## Finding the share of Hf replaced by Zr that gives HfO2 (P2_1/c) a target maximum zone-centre vibration frequency

The aim of this search is to find the share of Hf replaced by Zr at which the maximum zone-centre vibration frequency of HfO2 (P2_1/c) reaches 770.27 cm⁻¹, within 0.80 cm⁻¹. Each run is an r2SCAN calculation in the unnamed code. Runs are available only at the following settings: 0, 25, 50 and 75 %.

The search starts at 50 %, where the result is 759.10 cm⁻¹. That is lower than needed. To find out which way to go, a second run is made at 75 %, with the result 753.48 cm⁻¹. A linear estimate from the last two results places the target near 0 %. The next run is therefore at 0 %, the closest setting available, and it gives 770.29 cm⁻¹. That is close enough to the target of 770.27 cm⁻¹, and the search stops after three runs.

Here is the complete set of runs from this workflow, arranged by the order of execution.

| share replaced (%) | max. vibration at Γ (cm⁻¹) |
|---|---|
| 50 | 759.10 |
| 75 | 753.48 |
| 0 | 770.29 |